The task is to find, among 10 films that contain zinc, one with a band gap of 1.56 eV to within 0.09 eV. I run PBE in CP2K for one candidate after another.

Earlier calculations provide the mean nearest-neighbour distance for all candidates, as follows.

| candidate | crystal structure | film | mean nearest-neighbour distance (Å) |
|---|---|---|---|
| Hf3ZnGe2(101) | – | 8 Å, Zn at the surface | 2.7115 |
| Ba3Zn6As4P2(101) | – | 12 Å, P at the surface | 2.6436 |
| ZnAl4Pd(100) | I422 | 6.2 Å | 2.5526 |
| ZnSnAsP(11-20) | R3m | 8.3 Å | 2.4813 |
| HgZnTe2(11-20) | P3m1 | 9.0 Å | 2.6976 |
| Sr2ZnWO6(010) | P2_1/c | 8.4 Å | 1.9869 |
| ZnSe(110) | zinc blende | 12.2 Å | 2.4481 |
| LiZn(111) | Fd-3m | 3.5 Å | 2.5930 |
| ZnHgS2(11-20) | P3m1 | 3.9 Å | 2.3329 |
| Zn2Pb3S5(001) | – | 15 Å, Zn at the surface | 2.6444 |

Earlier results for films that contain zinc show that those with a larger mean nearest-neighbour distance mostly have a smaller value of band gap. I use this to choose the next candidate. First I calculate Hf3ZnGe2(101) and get 0.00 eV. The result is below the target. Next is ZnHgS2(11-20), with a smaller mean nearest-neighbour distance of 2.3329 Å, which gives 2.29 eV. Drawing a straight line through the last two points, I expect the target near a mean nearest-neighbour distance of 2.4536 Å. I take ZnSe(110), at 2.4481 Å the nearest one left, and get 1.60 eV. That matches the target of 1.56 eV within the tolerance, and I stop after three runs.